Among 14 crystals that contain aluminium, the one with a formation energy of −0.370 eV/atom, within 0.080 eV/atom, was sought. The formation energy was calculated for one candidate at a time with LDA in Quantum ESPRESSO.

The volume per atom of each candidate, as known from earlier calculations, is listed in the following table.

| candidate | volume per atom (Å³) |
|---|---|
| Zr3Al3Cu2Pd (P-62m) | 16.126 |
| Al2Ga3P5 (Cm) | 19.770 |
| AlCo2Ru (Heusler) | 11.647 |
| ScAlAu2 (Heusler) | 16.722 |
| Al6SbAs3N2 (P3m1) | 18.671 |
| Sc2AlN3 (Cmcm) | 10.079 |
| Al4InPN6 (P3m1) | 11.131 |
| La2ScAlO6 (P4/mmm) | 11.618 |
| Sc2AlGa3N6 (C2/m) | 9.602 |
| Al2NiRh (P4/mmm) | 12.166 |
| NbAl (P-3m1) | 16.579 |
| Al2GaSbAs2 (P3m1) | 24.244 |
| AlSb (NiAs type) | 22.560 |
| YAl3N4 (I4/mmm) | 10.001 |

Among crystals that contain aluminium, a larger volume per atom has been found in earlier results to go mostly with a higher formation energy, and the choice of candidates was guided accordingly. The search was begun with Al4InPN6, for which −0.995 eV/atom was obtained. A crystal with a larger volume per atom was needed after this low value, and Zr3Al3Cu2Pd, at 16.126 Å³, was calculated, giving −0.605 eV/atom. The two most recent results, joined by a straight line, point to a volume per atom of roughly 19.136 Å³. Al6SbAs3N2, with 18.671 Å³, is the nearest remaining candidate, and its calculation gave −0.399 eV/atom. Since the result corresponds to the target of −0.370 eV/atom, this crystal was taken as the one sought.